The biaxial strain in the (0001) plane is sought at which GaCuO2 (P6_3/mmc) has a density of 6.32 g/cm³ within 0.01 g/cm³. Each run is a PET-OMAD-S+D3(BJ) calculation in UPET. The choice of setting is restricted to 0, +1, +2 and +3 %.

At 0 %, the first result is 6.42 g/cm³.

Because stretching a crystal usually lowers its density, a value that is too high calls for a move to +2 %. That setting gives 6.22 g/cm³.

A linear estimate from the last two runs puts the target near +1.0 %. The closest setting available is +1 %, which gives 6.32 g/cm³.

The result is within the tolerance, so the search stops here, after three runs.